To find the share of Al replaced by Sb at which Al2Cu (I4/mcm) attains a lattice parameter a of 6.0064 Å, within 0.0050 Å, we performed a series of PBEsol calculations with the unnamed code. Since runs are possible only at 0, 3.12, 6.25 and 25 %, the answer is restricted to these values.

Starting at 6.25 %, we obtain 6.0293 Å.
The value is above the target, but a single point cannot reveal which way to move, so a further calculation at 0 % was performed. It gives 5.9923 Å.
The straight line defined by the last two results crosses the target at approximately 2.4 %, so the next run was made at 3.12 %, the nearest available setting. It yields 6.0055 Å.
This is close enough to the target of 6.0064 Å to fall within the tolerance, which ended the search.